One candidate at a time, PBE0 runs in VASP 6.6.1 look for a crystal among 12 crystals of space group I-4 with a band gap of 2.66 eV, within 0.20 eV. Before these calculations, the crystal structures had been relaxed with PBEsol. Already known for all candidates is the mean atomic mass:

<table>
<tr><th>candidate</th><th>mean atomic mass (u)</th></tr>
<tr><td>SiGe5N8</td><td>35.95</td></tr>
<tr><td>Mg2SiSnSb4</td><td>85.31</td></tr>
<tr><td>AlPS4</td><td>31.03</td></tr>
<tr><td>Mg2SiSnN4</td><td>31.43</td></tr>
<tr><td>SrCaHfSnO6</td><td>52.09</td></tr>
<tr><td>ZrHf2TiO8</td><td>52.01</td></tr>
<tr><td>Mg2SiSnP4</td><td>39.91</td></tr>
<tr><td>AlInCu2Te4</td><td>97.41</td></tr>
<tr><td>Ga2CdSe4</td><td>81.11</td></tr>
<tr><td>Y2AlGaN4</td><td>41.32</td></tr>
<tr><td>AlPSe4</td><td>62.31</td></tr>
<tr><td>TiSnSe4</td><td>80.41</td></tr>
</table>

The choice is guided by earlier results for crystals of space group I-4: a higher mean atomic mass has mostly come with a smaller band gap. The first candidate, Mg2SiSnN4, gives 4.11 eV. This is too high. The next candidate should have a higher mean atomic mass. ZrHf2TiO8, at 52.01 u, gives 5.79 eV. Against the rule of thumb, ZrHf2TiO8 lands further from the target. The mean atomic mass alone does not decide the result, and the search continues. To come down, the next choice is AlInCu2Te4, whose mean atomic mass of 97.41 u is higher. It gives 2.05 eV. From the last two results, a straight line points to a mean atomic mass near 90.01 u. Mg2SiSnSb4 is nearest among those left, with 85.31 u, and gives 1.92 eV. Mg2SiSnSb4 breaks the rule of thumb and moves away from the target. Since mean atomic mass is not all that counts, the search goes on. To go up, the next choice is TiSnSe4, whose mean atomic mass of 80.41 u is lower. It gives 2.00 eV. Since the result falls short of the target, the next candidate is chosen with a lower mean atomic mass. This is AlPSe4, with a mean atomic mass of 62.31 u, and its calculation yields 2.77 eV. The result meets the target of 2.66 eV, which ends the search with this crystal.